## Control of Fermi velocity in Au (hcp) by shear strain between [1-100] and [0001]

This memo describes a search for the shear strain between [1-100] and [0001] at which Au (hcp) has a Fermi velocity of 12.500 ×10⁵ m/s, with a tolerance of 0.008 ×10⁵ m/s. The calculations use PBEsol in FLEUR MaX-R8.1. The geometries were taken from an earlier relaxation with PBE. Calculations are available only at the following settings: 0, +1.8, +3.6 and +5.4 %.

An initial run is made at +5.4 % and gives 12.453 ×10⁵ m/s.

The opening run was placed at the end of the range and returned a value below the target. This leaves candidate settings on one side only. The run at +3.6 % follows and yields 12.501 ×10⁵ m/s. This meets the tolerance, and the search is complete after two runs.